Determination of the biaxial strain in the (001) plane at which Ba2TiSnO6 (Pmm2) attains a target strain normal to the plane

The biaxial strain in the (001) plane at which the strain normal to the plane of Ba2TiSnO6 (Pmm2) reaches 0.81 %, within 0.20 %, was sought by calculations at the PBE level with SIESTA 5.4.2. The accessible settings are restricted to -2, -1, +1 and +2 %, and no runs are possible at any other value.

Initially, +1 % was used, and −0.75 % was obtained. So far the result is too low. It is known that a crystal that is stretched in a plane usually gets thinner across it. Accordingly, −1 % is chosen as the next setting, and 0.83 % is obtained. The target of 0.81 % is thus met within the tolerance, and the search is ended after two runs. By interpolation between the runs, exactly 0.81 % would be reached at about −0.97 %.